Sought here is a crystal among 14 crystals that contain scandium with a longitudinal speed of sound of 9.0 km/s, within 0.2 km/s. Values come from PBEsol in CP2K 2026.2, one candidate at a time.

Known values of mean atomic mass for the candidates are as follows.

```
candidate      structure  mean atomic mass (u)
ScAl2        cubic Laves                  33.0
CuScO2              R-3m                  35.1
ScInN2              P3m1                  46.9
LaScAl4            F-43m                  48.6
Sc2AlGaS5O            Cm                  36.3
Sc2Ti2O7           Fd-3m                  27.1
CaScGeH            P-6m2                  39.7
Sc2Pd2Pb          P4/mbm                 102.0
ScInN2              R-3m                  46.9
ScN            rock salt                  29.5
ScAuO2              R-3m                  68.5
ScNiSb      half-Heusler                  75.1
Sc3AlO6               R3                  25.8
ScAlSb2           P4/mmm                  78.9
```

For crystals that contain scandium, a higher mean atomic mass has mostly gone with a lower longitudinal speed of sound in earlier results. The choice is guided by that. The first candidate is ScInN2 (P3m1), and its longitudinal speed of sound comes out as 6.2 km/s. Too low. Turning to a lower mean atomic mass, the next candidate is Sc3AlO6 (25.8 u), which gives 8.9 km/s. After two runs, Sc3AlO6 gives 8.9 km/s, which meets the target of 9.0 km/s.